### Tuning the lattice parameter a of PbS (rock salt) by pressure

The aim was to find the pressure at which the lattice parameter a of PbS (rock salt) reached 6.007 Å, within 0.010 Å. This was done with SevenNet-0 calculations in SevenNet. Only the settings 0, 2, 4 and 8 GPa were available for the runs.

The first value obtained, at 2 GPa, was 5.935 Å.

At this stage the result was too low. It is known that pressure usually shortens the lattice parameters, so the search moved to 0 GPa. There the value was 6.010 Å. This met the target within the tolerance, which concluded the search.